The question addressed is which biaxial strain in the (001) plane gives Nb2O5 (Pbam) a volume per atom of 17.250 Å³ to within 0.060 Å³. The answer comes from a series of PBE calculations in the unnamed plane-wave code. No runs can be made between the listed settings, which are -1.5, -0.75, 0, +0.75 and +1.5 %.

The search begins at -0.75 %, where the calculation gives 17.548 Å³.

It is known that stretching a crystal usually gives it more volume. With the value so far too high, the workflow continues on the side this indicates and calculates -1.5 %, which yields 17.253 Å³. With this, the target of 17.250 Å³ is met within the tolerance, and no further runs are needed.